Finding the strain along [010] under uniaxial stress that gives Sc6InN7 (Immm) a chosen mean nearest-neighbour distance

The aim is to find the strain along [010] under uniaxial stress at which Sc6InN7 (Immm) has a mean nearest-neighbour distance of 2.2394 Å, to within 0.0020 Å. Each trial setting is calculated with PBE using VASP 6.6.1. Runs are available at -4.5, -3, -1.5 and 0 % and at no other settings.

Starting at 0 %, we get a result of 2.2466 Å.

The value obtained so far is too high. Since stretching a crystal usually moves its atoms apart, the next run uses -3 %, which gives 2.2055 Å.

With the target between the values at -3 % and 0 %, the next setting is -1.5 %, inside that range, and it yields 2.2349 Å.

Since -1.5 % and 0 % are neighbours among the available settings and the target of 2.2394 Å lies between their results, there is nothing further to try. Neither result is within the tolerance. The nearer one belongs to -1.5 %, at 2.2349 Å. Interpolating linearly between them, the target would be met at roughly -0.9 %.